Biaxial strain in the (001) plane and the strain normal to the plane of ZrMo2 (cubic Laves)

Calculations with PBE in VASP were used to find at which biaxial strain in the (001) plane the strain normal to the plane of ZrMo2 (cubic Laves) came to 1.4 %, within 0.3 %. Runs were possible only at -2.4, -1.2, +1.2 and +2.4 %.

The search began at +1.2 %, which gave -1.4 %.

The value so far was too low. Since a crystal that is stretched in a plane usually gets thinner across it, the next run used -2.4 %, which gave 3.0 %.

A straight line through the last two runs reached the target at about -1.1 %. The nearest available setting was -1.2 %, which gave 1.5 %.

Since this lay within the tolerance, the search was complete.